Dependence of the pressure of PtSb (rock salt) on volume per atom

For PtSb (rock salt), the volume per atom was sought at which the pressure equalled 5.1 GPa to within 0.5 GPa. The pressure was calculated with PBE using VASP. Only the settings 20.187, 20.507, 20.934, 21.239, 21.361 and 21.789 Å³ were accessible to the calculations.

At 21.789 Å³, the initial calculation yielded -2.6 GPa. The current value was too low, and because a smaller volume means a higher pressure, the search turned to the side this implied. At 20.934 Å³ the result was 2.2 GPa. From a linear estimate based on the last two runs, the target was expected at about 20.42 Å³. The next run, at 20.507 Å³, gave 5.0 GPa. This value satisfied the tolerance set for the target, and the search finished after three runs in total.